We sought the strain along [001] under uniaxial stress at which the density of Mo (bcc) reaches 10.507 g/cm³, within 0.010 g/cm³, using AM05 calculations in VASP. Runs can be carried out only at -2.4, -1.2, 0, +1.2 and +2.4 %, with no intermediate settings.

At -2.4 %, the initial run returns 10.563 g/cm³. So far the value is too high. It is known that stretching a crystal usually lowers its density, and the search therefore continues with 0 %, for which we obtain 10.437 g/cm³.

From a straight line through the last two points, the target should lie at roughly -1.3 %. The run at -1.2 %, the nearest setting available, yields 10.502 g/cm³. With this result inside the tolerance, the search stops, having taken three runs in total.

For completeness, every run discussed in this section is collected in the following table in chronological order.

| strain (%) | density (g/cm³) |
|---|---|
| -2.4 | 10.563 |
| 0 | 10.437 |
| -1.2 | 10.502 |